# Finding the strain along [001] under uniaxial stress that gives CoCu2SnSe4 (Fmm2) a prescribed volume per atom

Calculations with PBEsol in VASP are used to determine the strain along [001] under uniaxial stress at which the volume per atom of CoCu2SnSe4 (Fmm2) equals 21.76 Å³, within 0.02 Å³. Calculations can be carried out at the following settings only: -3, -1.5, 0, +1.5 and +3 %.

First, the calculation is carried out at 0 %. The result is 21.81 Å³. The next setting is fixed by the observation that stretching a crystal usually gives it more volume. As the present value is too high, the run is made at -1.5 %. It gives 21.73 Å³. Between -1.5 % and 0 %, which are neighbours among the available settings, the result passes through 21.76 Å³. Neither value is within the tolerance, however. The setting -1.5 % comes closest, giving 21.73 Å³. If a straight line is drawn between the two results, the target is met at about -0.9 %.